This search targets a volume per atom of 29.6 Å³ (within 0.5 Å³) for Na2S (antifluorite) by varying the share of Na replaced by K. All runs use PET-OMAD-S in UPET 0.3.1. I could only run calculations at 0, 37.5, 62.5, 87.5 and 100 %, so the answer is restricted to these settings.

At 100 %, the first calculation yields 32.9 Å³.

I began at an extreme of the setting range and obtained a value above the target. That left settings on one side only, and I continued with 87.5 %, which yielded 31.7 Å³.

A straight line through the last two runs reaches the target at about 66 %. The nearest available setting is 62.5 %, which gives 29.4 Å³.

This matches the target of 29.6 Å³ within the tolerance, so I stopped the search after three runs.